# Band gap across crystals that contain sulfur: locating a match

Which of 11 crystals that contain sulfur has a band gap of 1.19 eV, within 0.04 eV? Candidates are calculated one by one with G0W0@PBEsol in VASP. All crystals were relaxed with PBE+D3(BJ) first. Each candidate comes with a known mean atomic mass, as follows:

| candidate | mean atomic mass (u) |
|---|---|
| Al4TeSe2S (P3m1) | 53.2 |
| MoS2 (R3m) | 53.4 |
| GaS (P6_3/mmc) | 50.9 |
| ZrPtS4 (P2/m) | 69.1 |
| Hf2Se3S (P3m1) | 104.3 |
| TiSO (P-4m2) | 32.0 |
| WMoSe2S2 (R3m) | 83.6 |
| SnSO (P-4m2) | 55.6 |
| GeSnS4 (I4_1/a) | 53.3 |
| In2SeS (R3m) | 85.2 |
| Sn2SeS3 (P3m1) | 68.8 |

For crystals that contain sulfur, a higher mean atomic mass has mostly come with a smaller band gap in earlier results, and the choice uses this. In2SeS comes first, with a band gap of 1.13 eV. To bring the value up, the next candidate has a lower mean atomic mass: WMoSe2S2 (83.6 u). It returns 1.06 eV. The rule of thumb fails for WMoSe2S2, whose result drifted from the target. More than mean atomic mass is at work. To bring the value up, the next candidate has a lower mean atomic mass: Sn2SeS3 (68.8 u). It returns 1.16 eV. That matches 1.19 eV within the tolerance, so this is the crystal.